## Reaching a set film height in Ga3TeSeS (single layer) by adjusting the biaxial strain in its plane

Which biaxial strain in its plane brings the film height of Ga3TeSeS (single layer) to 5.20 Å, give or take 0.01 Å? The answer comes from PET-OMat-S calculations in UPET 0.3.1. No values are stored for settings other than 0, +0.75, +1.5 and +3 %.

A first calculation at 0 % yields 5.26 Å. A first run at the edge of the range gave a value that was too high. Because settings remain on one side only, +0.75 % is tried next. It gives 5.23 Å. Following a straight line through the last two points, the target should be reached near +1.50 %. At +1.5 %, the closest available setting, the result is 5.20 Å. Since this lies within the tolerance of the target, no further runs are needed.